I want to find the uniaxial strain along z at which the energy above the undeformed crystal of GaSb (zinc blende) reaches 0.7 meV/atom, within 0.2 meV/atom, using r2SCAN calculations in the unnamed code. My runs have to be done at one of -3, -2.5, -2, -1.5, -1 and -0.5 %.

At -2 % the result is 3.2 meV/atom. The current value is too high, and the energy rises as the crystal is deformed further. That points me to -1 %, which came out at 0.8 meV/atom. Close enough to 0.7 meV/atom. Search done.